The aim is to find which of 12 crystals that contain magnesium has a bulk modulus of 113 GPa to within 4 GPa. Candidates are taken one at a time and calculated with PBEsol in VASP. For each candidate, the mean nearest-neighbour distance from earlier calculations is listed here.

| candidate | structure | mean nearest-neighbour distance (Å) |
|---|---|---|
| Mg3CdTe4 | P-43m | 2.7906 |
| Mg6InCd | P-6m2 | 3.0940 |
| MgS | NiAs type | 2.5940 |
| CaMgS2 | R-3m | 2.6699 |
| CaMg7Ge4 | P-43m | 2.7790 |
| MgZnSi2Sb2As2 | C2 | 2.4764 |
| Mg3As2 | P-3m1 | 2.6654 |
| MgZnF4 | I4_1md | 1.9996 |
| MgBeO2 | P3m1 | 1.7183 |
| Mg3CdS4 | P-43m | 2.4554 |
| Mg3H3N | Pm-3m | 2.0947 |
| CaMgSi2O6 | R-3 | 1.8562 |

In crystals that contain magnesium, as earlier results show, the bulk modulus mostly decreases as the mean nearest-neighbour distance becomes larger. This served as our guide in the search. First we calculate Mg3CdTe4 and obtain 38 GPa. To bring the value up, we take MgZnF4, which has a smaller mean nearest-neighbour distance (1.9996 Å). This gives 107 GPa. A linear estimate from the last two results gives a mean nearest-neighbour distance of about 1.9308 Å. The closest remaining candidate is CaMgSi2O6, at 1.8562 Å. It gives 133 GPa. The search is stopped at this point. Taken together, the results and the search rule place the mean nearest-neighbour distance of the wanted crystal between 1.8562 Å and 1.9996 Å, with 113 GPa as the aim. No untried candidate has a mean nearest-neighbour distance inside that interval. The nearest value we obtained was 107 GPa, for MgZnF4.